Calculations with r2SCAN in the unnamed plane-wave code were used to determine at which biaxial strain in the (10-10) plane the density of AlGaO3 (R32) comes to 5.38 g/cm³, within 0.01 g/cm³. Runs are available at -3.6, -2.4, -1.2 and 0 % and at no other settings, which means the setting in question can only be one of these.

The first run, at 0 %, gives 5.30 g/cm³.

It is known that stretching a crystal usually lowers its density. With the current value too low, this pointed the search toward -1.2 %, and the run there gave 5.38 g/cm³.

The result is within the tolerance of the target, which concludes the search.